# Choosing among crystals of space group Pnnm to match a set minimum direct gap

Using r2SCAN in VASP 6.6.1, we look through 12 crystals of space group Pnnm one by one for a minimum direct gap of 1.634 eV, within 0.100 eV. The crystal structures were relaxed beforehand with PBE.

For every candidate, the mean atomic mass is known in advance and is listed below.

\begin{tabular}{lr}
\hline
candidate & mean atomic mass (u) \\
\hline
FeTe2 & 103.68 \\
MoP2O8 & 25.99 \\
AlH3 & 7.50 \\
P2TeO8 & 28.87 \\
FeP2 & 39.26 \\
WP2O8 & 33.98 \\
GaHO2 & 25.68 \\
RuAs2 & 83.64 \\
InS & 73.44 \\
FeAs2 & 68.56 \\
FeS2 & 39.99 \\
Al2O3 & 20.39 \\
\hline
\end{tabular}

Among crystals of space group Pnnm, a higher mean atomic mass has mostly gone with a smaller minimum direct gap in earlier results. We use this to choose the next candidate. The search begins with RuAs2, giving 0.920 eV. Since the value is too low, a crystal with a lower mean atomic mass comes next. That is FeAs2, at 68.56 u, and it yields 0.655 eV. With FeAs2, the result moves further from the target rather than closer, so the mean atomic mass alone cannot guide the search. We keep going. Since the value is too low, a crystal with a lower mean atomic mass comes next. That is FeS2, at 39.99 u, and it yields 1.669 eV. This crystal is the one sought, which ends the search after three runs.